## Share of F replaced by O needed for a given maximum gap near the Fermi level of AlTlF4 (P4/mmm)

The question is at which share of F replaced by O the maximum gap near the Fermi level of AlTlF4 (P4/mmm) reaches 3.189 eV, within 0.070 eV. Calculations with PBE in GPAW 26.7.0 answer it. The structures used here come from an earlier relaxation with PBEsol. Runs are available only at 0, 3.12, 6.25 and 12.5 %.

The first run, at 12.5 %, gives 2.765 eV. The starting setting was the most extreme one available. Its value fell short of the target. Settings on the far side do not exist, so the search moved the other way. With 3.12 %, the value is 3.439 eV. A straight line through the last two runs reaches the target at about 6.6 %. The nearest available setting is 6.25 %. It gives 3.231 eV. The search finished after three runs. The last result is within the tolerance.